## Determination of the biaxial strain in its plane at which GeIBr (single layer) attains a prescribed mean nearest-neighbour distance

The biaxial strain in its plane at which the mean nearest-neighbour distance of GeIBr (single layer) reaches 2.864 Å, within 0.001 Å, is determined from calculations with PBEsol in Quantum ESPRESSO 7.5. Runs can be carried out at 0, +0.5, +1 and +1.5 % and at no other settings.

A first run at 0 % gives 2.860 Å. It is known that stretching a crystal usually moves its atoms apart. With the value so far too low, +1 % was therefore calculated next, giving 2.868 Å. The straight line through the two latest values crosses the target at roughly +0.50 %. Accordingly, +0.5 % is chosen as the nearest available setting, and 2.864 Å is obtained. This is within the tolerance of the target, 2.864 Å, and the search was ended after three runs.